This section finds the biaxial strain in the (11-20) plane that gives NaMoO2 (R-3m) a Fermi velocity of 6.307 ×10⁵ m/s. The tolerance is 0.008 ×10⁵ m/s. PBEsol calculations in Quantum ESPRESSO 7.5 are used. Runs are possible only at -0.75, 0, +0.75 and +1.5 %.

First run: 0 %, giving 6.359 ×10⁵ m/s. The result exceeds the target. With one point the direction is unknown, so we try +1.5 %, which gives 6.224 ×10⁵ m/s. A straight line through the last two runs reaches the target at about +0.58 %. The nearest available setting is +0.75 %. It gives 6.309 ×10⁵ m/s. The result meets the target of 6.307 ×10⁵ m/s within the tolerance. The search ends after three runs.